I looked for the biaxial strain in the (001) plane that brings the band gap of GeSnO2 (P4/nmm) to 1.735 eV, within 0.020 eV, using HSE06@PBE in GPAW and trying one setting after another. The crystal structures themselves had been relaxed beforehand with rev-vdW-DF2. The settings open to us are -0.8, 0, +0.8 and +1.6 %, and no other values can be run.

My starting point was 0 %, and the result there was 1.544 eV.

Since the result was too low and one point alone gives no direction, I added a run at +1.6 %, which came out at 1.744 eV. Since this lies within the tolerance, the search was complete after two runs.